## Finding the strain along [0001] under uniaxial stress that gives InN (wurtzite) a target volume per atom

This entry searches for the strain along [0001] under uniaxial stress at which InN (wurtzite) has a volume per atom of 16.04 Å³, within 0.01 Å³. All runs use PET-OMat-S in UPET 0.3.1. Runs are available only at -1, -0.5, 0, +0.5 and +1 %.

The search starts at -1 %. The result is 16.01 Å³. The value so far is too low. Since stretching a crystal usually gives it more volume, the next setting is -0.5 %. It gives 16.05 Å³. This is within the tolerance. The search ends. An interpolation between the runs puts exactly 16.04 Å³ at about -0.625 %.